## Finding the biaxial strain in the (0001) plane that gives MoSeS (P-3m1) a chosen band gap

The question here is which biaxial strain in the (0001) plane brings the band gap of MoSeS (P-3m1) to 1.11 eV, with a tolerance of 0.01 eV. The runs were done with GLLB-SC in GPAW. Before these calculations, all structures had been relaxed with PBE+D3(BJ). Runs are possible only at the following settings: -4.5, -3, -1.5 and 0 %.

The search begins with a run at 0 %, which gives 0.94 eV. Starting from an extreme setting gave a value that is too low. That leaves settings on one side only, and the next run, with -3 %, gives 1.03 eV. A straight line through the two latest results hits the target at about -5.7 %. The closest setting is -4.5 %, with a result of 1.11 eV. This result is close enough to 1.11 eV, so we stop here.